The search covers 11 crystals of two elements and looks for a maximum zone-centre phonon frequency without LO shift of 110.8 cm⁻¹ within 10.0 cm⁻¹. Each candidate is calculated in turn with PET-OMAD-S in UPET. The mean nearest-neighbour distance of every candidate is known from earlier calculations and is listed below.

| candidate | mean nearest-neighbour distance (Å) |
|---|---|
| Al3Pd5 (Cmmm) | 2.5865 |
| CaAl2 (I4/mmm) | 2.9249 |
| Al2Mo (I4_1/amd) | 2.6073 |
| RhRu3 (Cmcm) | 2.6328 |
| NaBr (rock salt) | 2.9668 |
| NbMo3 (R-3m) | 2.7359 |
| MgAg (CsCl type) | 2.8409 |
| ZnTe (P6_222) | 2.6650 |
| BiSb (R3m) | 3.0031 |
| Si7C (Pmm2) | 2.1334 |
| HgS (wurtzite) | 2.5418 |

Earlier results for crystals of two elements indicate that those with a larger mean nearest-neighbour distance mostly have a lower maximum zone-centre phonon frequency without LO shift, and the search uses this. Starting with Al2Mo, the result is 387.3 cm⁻¹. This is too high, so the next candidate has a larger mean nearest-neighbour distance: BiSb, with 3.0031 Å. It gives 115.7 cm⁻¹. This crystal is the match, found after two runs.